Which strain along [001] under uniaxial stress gives ZrZn2 (cubic Laves) a volume per atom of 15.930 Å³? The tolerance is 0.010 Å³. Runs with PBEsol in the unnamed plane-wave code settle this. Only the settings -3, -2, -1 and 0 % are available for runs.

The search starts at 0 %. The value there is 16.066 Å³.

The result up to now is too high. The relevant fact is that stretching a crystal usually gives it more volume. This points toward -2 %. At -2 % the value is 15.933 Å³.

The tolerance is met. The search is complete after two runs.